The task is to find the biaxial strain in the (001) plane that brings the mean nearest-neighbour distance of Ge3SnSe4 (C2/m) to 2.754 Å, within 0.001 Å. Calculations with r2SCAN in GPAW answer it. At present the workflow accepts just the settings -1, -0.5, 0, +0.5 and +1 %.

The first run, at -0.5 %, gives 2.746 Å. The current value is too low, and stretching a crystal usually moves its atoms apart. The next run therefore uses +0.5 % and returns 2.752 Å. A straight line through the last two runs reaches the target at about +0.83 %. The nearest available setting is +1 %, and it gives 2.754 Å. The value is close enough to 2.754 Å, so no further runs follow.